### Screening films with (11-20) faces for a given ionisation energy

The goal is a crystal with an ionisation energy of 4.912 eV. A deviation of up to 0.090 eV is accepted. There are 12 films with (11-20) faces to choose from. We calculate them one by one with PBE in GPAW.

Earlier calculations provide the band gap for each candidate, as listed in the table.

```json
[
  {"candidate": "YInN2(11-20)", "crystal structure": "R-3m", "film": "3.4 Å", "band gap (eV)": 0.40},
  {"candidate": "Na3I2Cl(11-20)", "crystal structure": "P-3m1", "film": "4.4 Å", "band gap (eV)": 3.65},
  {"candidate": "In3As2P(11-20)", "crystal structure": "P3m1", "film": "6.5 Å", "band gap (eV)": 0.59},
  {"candidate": "Na2BrCl(11-20)", "crystal structure": "R-3m", "film": "10.4 Å", "band gap (eV)": 3.83},
  {"candidate": "AlAs(11-20)", "crystal structure": "wurtzite", "film": "8.1 Å", "band gap (eV)": 1.74},
  {"candidate": "ScAlN2(11-20)", "crystal structure": "R-3m", "film": "4.6 Å", "band gap (eV)": 0.24},
  {"candidate": "TlBiS2(11-20)", "crystal structure": "R-3m", "film": "8.3 Å", "band gap (eV)": 1.55},
  {"candidate": "ScGaO3(11-20)", "crystal structure": "R3c", "film": "5.2 Å", "band gap (eV)": 2.67},
  {"candidate": "Al2InAs3(11-20)", "crystal structure": "P3m1", "film": "6.2 Å", "band gap (eV)": 0.46},
  {"candidate": "Si5Sn(11-20)", "crystal structure": "P3m1", "film": "6.0 Å, H-capped", "band gap (eV)": 1.48},
  {"candidate": "ZnCd2Te3(11-20)", "crystal structure": "P3m1", "film": "4.6 Å", "band gap (eV)": 2.03},
  {"candidate": "Cd2HgSeS2(11-20)", "crystal structure": "P3m1", "film": "8.6 Å", "band gap (eV)": 1.24}
]
```

In earlier results for films with (11-20) faces, the band gap and the ionisation energy mostly rise together. A larger band gap thus points to a higher ionisation energy. This guides the choice.

We start with Na3I2Cl(11-20). The calculated ionisation energy is 5.958 eV. Too high. The next candidate should have a smaller band gap. ZnCd2Te3(11-20), at 2.03 eV, gives 5.439 eV. The last two results suggest, on a straight line, a band gap of about 0.39 eV. So YInN2(11-20) comes next, with 0.40 eV. It gives 3.847 eV. A linear estimate from the last two results points to a band gap near 1.49 eV. The closest remaining candidate is Si5Sn(11-20) (1.48 eV). Its result is 4.862 eV. This is the crystal that was sought.